The task is to find the biaxial strain in the (010) plane at which PbSnS2 (Cm) has a volume per atom of 24.936 Å³. A deviation of 0.070 Å³ is allowed. Each run uses PET-MAD-S 1.6 in UPET. The runs are limited to -4.5, -3, -1.5 and 0 %.

The first run is at −1.5 %. It gives 25.445 Å³.

Our value is too high. It is known that stretching a crystal usually gives it more volume. This points to −4.5 % as the next setting. With −4.5 %, the value is 24.514 Å³.

The last two runs give a linear estimate of about −3.1 %. The nearest available setting is −3 %. There we get 24.976 Å³.

The result agrees with 24.936 Å³ within the tolerance. The search ends after three runs.